**Search over pressure for the mean nearest-neighbour distance of TaCrAlC (P-3m1)**

Search over pressure for TaCrAlC (P-3m1). Target mean nearest-neighbour distance: 2.189 Å ± 0.003 Å. Method MACE-MPA-0, program MACE. The grid of settings is fixed at 0, 5, 10, 15 and 20 GPa, so every run has to use one of these.

At 5 GPa the result is 2.215 Å. Current result: too high. Because pressure usually brings the atoms closer together, 15 GPa is the setting to try next. The run gives 2.188 Å. This is within tolerance of the target, so the search ends. For exactly 2.189 Å, interpolation gives about 14.63 GPa.